### Which of the crystals of space group Cc has the wanted volume per atom

We're looking among 9 crystals of space group Cc for one with a volume per atom of 8.1 Å³, give or take 1.0 Å³. Each candidate is calculated with PBE in the unnamed plane-wave code, one after the other.

We start with the mean atomic mass, which is known for all of them.

| candidate | mean atomic mass (u) |
|---|---|
| Cs3La3Si2Br4 | 99.3 |
| Si2GeN4 | 26.4 |
| Au2BiSbSe4 | 130.1 |
| Cs3La3Si2I4 | 114.9 |
| Li2CrO3 | 19.0 |
| FeCoB2 | 34.1 |
| Lu4NbGaO10 | 63.9 |
| Cs3La3Si2Cl4 | 84.5 |
| ScBSO2 | 24.0 |

So for crystals of space group Cc, the earlier results suggest a rule: when the mean atomic mass is higher, the volume per atom is mostly larger too. We use that to pick candidates.

For the first run we take Lu4NbGaO10 and get 14.9 Å³. The value is above the target, so we move to FeCoB2, with its lower mean atomic mass of 34.1 u. It gives 7.8 Å³. The result for FeCoB2 is 7.8 Å³, which meets the target after two runs altogether.